The target is a mean nearest-neighbour distance of 2.6377 Å, within 0.0300 Å. There are 12 crystals of three elements to choose from. Each is calculated in turn with optB88-vdW in SIESTA 5.4.2.

For each candidate, the known mean atomic mass is shown in the table.

```
candidate  structure  mean atomic mass (u)
PdPtGe2       P2_1/c                111.69
ZnSnN2         P-6m2                 53.03
Ga2BiI         P-6m2                118.83
TiSnSe4       Pmn2_1                 80.41
NaTiS2          R-3m                 33.74
GaInSe2        P-6m2                 85.62
Cd7Se3S4         R3m                 82.29
Al3Sb2As       I-4m2                 66.56
GeC3O8            C2                 19.72
Zn2SeS         F-43m                 60.45
NaBiO3           R-3                 55.99
SnPb3I8         P3m1                146.29
```

Among crystals of three elements, a higher mean atomic mass mostly goes with a larger mean nearest-neighbour distance. This follows from earlier results and guides the search.

We start with Zn2SeS, which gives 2.3837 Å. This is too low, so the next candidate has a higher mean atomic mass: TiSnSe4, with 80.41 u. It gives 2.6340 Å. The result is close enough to the target of 2.6377 Å. This crystal is the answer, found after two runs.